The task is to pick out, among 10 crystals of space group P-62m that contain selenium, one with a formation energy of -0.256 eV/atom, within 0.040 eV/atom. Each candidate is calculated in turn with PBEsol in VASP. For every candidate, the mean atomic mass is known in advance and given in the following table.

```
candidate      mean atomic mass (u)
K5CuSe3                          55
Mg6Se5S                          48
K5NaSe3                          51
Na5LiSe6                         50
LiY3Se2S3                        59
Cs6YSc2As3Se3                    96
Cs6Y2ScAs3Se3                    99
V3Sb2Se3                         79
Rb5NaSe3                         76
Cr3Ag2TeSe6                      81
```

Earlier results for crystals of space group P-62m that contain selenium offer a useful guide: among them, a higher mean atomic mass mostly goes with a higher formation energy. That pattern shapes the choice of which candidate to try. First in line is K5NaSe3, with a calculated formation energy of -0.911 eV/atom. Since the value is below the target, the search moves to a crystal with a higher mean atomic mass, namely Cr3Ag2TeSe6 (81 u), which gives -0.279 eV/atom. This time the result is -0.279 eV/atom, so Cr3Ag2TeSe6 meets the target after two runs.